### Which pressure brings the product of resistivity and mean free path of FeCo (CsCl type) to a set value

We look for the pressure that brings the product of resistivity and mean free path of FeCo (CsCl type) to 7.35 ×10⁻¹⁶ Ω m², allowing a deviation of 0.03 ×10⁻¹⁶ Ω m². The runs are PBE calculations carried out in VASP. Here the available settings are 0, 5, 10 and 15 GPa, and results exist for no others.

We begin at 0 GPa and obtain 7.60 ×10⁻¹⁶ Ω m². We started at one end of the available settings, and the value there is too high. Only the settings on the opposite side can help, so the next run uses 5 GPa and yields 7.37 ×10⁻¹⁶ Ω m². This is within the tolerance, so the search ends here after two runs.